This search looks for the biaxial strain in the (0001) plane that brings the density of MgTe (wurtzite) to 3.69 g/cm³, with a tolerance of 0.01 g/cm³, using optB88-vdW calculations run in SIESTA 5.4.2. The available settings for this search are -1.5, -0.75, 0, +0.75 and +1.5 %, so the answer has to be taken from these alone.

At 0 %, the starting point, the result is 3.66 g/cm³. Because stretching a crystal usually lowers its density, a result that is too low tells us which side of the range to try next. We therefore choose -1.5 % and obtain 3.72 g/cm³. Based on a linear estimate through the last two runs, the target should lie at about -0.75 %. At -0.75 %, the nearest available setting, the result is 3.69 g/cm³. The search is therefore complete after three runs.

For reference, every run from the preceding steps is collected here in chronological order.

| strain (%) | density (g/cm³) |
|---|---|
| 0 | 3.66 |
| -1.5 | 3.72 |
| -0.75 | 3.69 |